MnGa2O4 (spinel): strain along [110] under uniaxial stress required for a given density

This search determined the strain along [110] under uniaxial stress at which the density of MnGa2O4 (spinel) equalled 5.689 g/cm³ within 0.006 g/cm³, using PBEsol in VASP. Only the settings -3, -1.5, 0, +1.5 and +3 % were open to calculation.

The search began at 0 %, where the calculation gave 5.721 g/cm³. The value so far was too high. Since stretching a crystal usually lowers its density, the next run used +3 %, which gave 5.668 g/cm³. The straight line through the two most recent results crossed the target near +1.8 %. At +1.5 %, the nearest available setting, the result was 5.693 g/cm³. With this value inside the tolerance, the search was complete after three runs.

The table below gives every run described above, in the order of execution.

| strain (%) | density (g/cm³) |
|---|---|
| 0 | 5.721 |
| 3 | 5.668 |
| 1.5 | 5.693 |